At which share of Th replaced by La does the lattice parameter c of ThCdIr (P-62m) reach 4.0636 Å, within 0.0100 Å? We answered this with calculations using PBEsol in the unnamed plane-wave code. Calculations are available only at 0, 33.3, 66.7 and 100 %, so the answer is limited to these settings.

The first run, at 33.3 %, gives 4.0333 Å. Since the value is too low and one run cannot tell which way to go, we checked 66.7 % as well and found 4.0364 Å.

That step went the right way but not far enough, so we moved further to 100 %, which gives 4.1044 Å. None of the available settings gives a result within the tolerance of the target. The target, 4.0636 Å, sits between the results at the adjacent settings 66.7 % and 100 %. The closer one is 66.7 %, at 4.0364 Å, and linear interpolation places the target at roughly 80 %.

Taken together, the runs described above are shown in the table below in the sequence in which they were done.

<table>
<tr><th>share replaced (%)</th><th>c (Å)</th></tr>
<tr><td>33.3</td><td>4.0333</td></tr>
<tr><td>66.7</td><td>4.0364</td></tr>
<tr><td>100</td><td>4.1044</td></tr>
</table>